### Locating the strain along [11-20] under uniaxial stress that gives MnO (R-3m) a chosen density

For MnO (R-3m), the question is which strain along [11-20] under uniaxial stress gives a density of 5.43 g/cm³, to within 0.01 g/cm³. It is answered with rigid-ion Morse calculations in LAMMPS 22 Jul 2025. Only the following settings can be calculated: -2, -1, +1 and +2 %.

A first run at +2 % yields 5.33 g/cm³. So far the value is too low. It is known that stretching a crystal usually lowers its density. Accordingly, -1 % is tried next and gives 5.41 g/cm³. A straight line through the last two runs reaches the target at about -1.7 %. The nearest available setting is -2 %, which gives 5.44 g/cm³. The result is close enough to the target, and no further runs are needed.